We have 15 crystals that contain cadmium and want one with a longitudinal speed of sound of 4.7 km/s, give or take 0.1 km/s. The longitudinal speed of sound is obtained from PBE calculations in the unnamed plane-wave code, for one candidate after another. Earlier calculations give the following values of mean nearest-neighbour distance for the candidates.

```json
[
  {"candidate": "YCd4PO4 (P4/mmm)", "mean nearest-neighbour distance (Å)": 2.3438},
  {"candidate": "ZnCdSnO4 (Pmma)", "mean nearest-neighbour distance (Å)": 2.0570},
  {"candidate": "Cd2AgCCl (Imma)", "mean nearest-neighbour distance (Å)": 2.4602},
  {"candidate": "Mg2Cd4TeS5 (P3m1)", "mean nearest-neighbour distance (Å)": 2.5408},
  {"candidate": "Cd3TeSeS (Cm)", "mean nearest-neighbour distance (Å)": 2.6526},
  {"candidate": "Al2CdS4 (spinel)", "mean nearest-neighbour distance (Å)": 2.4581},
  {"candidate": "Cd2SeS (P3m1)", "mean nearest-neighbour distance (Å)": 2.5973},
  {"candidate": "Cd2HgSe2S (I-4m2)", "mean nearest-neighbour distance (Å)": 2.6359},
  {"candidate": "MgZn2Cd2S5 (R3m)", "mean nearest-neighbour distance (Å)": 2.4216},
  {"candidate": "CdAg2GeSe4 (I-42m)", "mean nearest-neighbour distance (Å)": 2.5199},
  {"candidate": "YCd4BiO4 (P4/mmm)", "mean nearest-neighbour distance (Å)": 2.3469},
  {"candidate": "Zn2CdHgS4 (P3m1)", "mean nearest-neighbour distance (Å)": 2.4147},
  {"candidate": "ZnCdSe2 (R3m)", "mean nearest-neighbour distance (Å)": 2.5328},
  {"candidate": "CdHgTeS (P-4m2)", "mean nearest-neighbour distance (Å)": 2.6769},
  {"candidate": "CaCdPF (P4/nmm)", "mean nearest-neighbour distance (Å)": 2.5493}
]
```

In earlier results for crystals that contain cadmium, candidates with a larger mean nearest-neighbour distance have mostly had a lower longitudinal speed of sound, which points the search in a useful direction. We start with ZnCdSe2, whose longitudinal speed of sound comes out as 3.8 km/s. Since this falls short, we choose a candidate with a smaller mean nearest-neighbour distance, namely YCd4BiO4 (2.3469 Å). Its result is 3.7 km/s. The result for YCd4BiO4 moved away from the target, against the rule of thumb, so the mean nearest-neighbour distance is evidently not all that counts. We continue the search. To bring the value up, we pick ZnCdSnO4, whose mean nearest-neighbour distance of 2.0570 Å is smaller. This yields 5.5 km/s. The value exceeds the target, so we turn to a crystal with a larger mean nearest-neighbour distance. For YCd4PO4, at 2.3438 Å, the result is 4.6 km/s. This is the crystal we were looking for, and the search ends here.